### Finding the pressure that gives AlGa3B2N6 (Cm) a chosen band gap

Let's find the pressure at which the band gap of AlGa3B2N6 (Cm) hits 2.96 eV, within 0.01 eV. We use CP2K 2026.2 with PBEsol for each run. The settings we can run are 0, 4, 8 and 12 GPa, and those are the only ones available to us.

First we try 0 GPa. The result is 2.84 eV.

Starting at the edge of the available settings gave a value below what we want. Nothing lies past that edge, so the search can only continue inward, with 8 GPa. That run gives 2.96 eV.

This is close enough to 2.96 eV, and we can stop after two runs.